Required pressure for a given density of AlN (wurtzite)

The question is at which pressure the density of AlN (wurtzite) reaches 3.25 g/cm³, within 0.01 g/cm³. I answer it with PBEsol calculations in VASP. The settings open to me are 0, 5, 10 and 20 GPa. Nothing in between can be run.

A first calculation at 5 GPa yields 3.33 g/cm³. Status: the value is too high. From physics, pressure raises the density. I therefore ran 0 GPa next, which returned 3.25 g/cm³. The result is within tolerance of the target, so no further runs are needed. Total: two runs.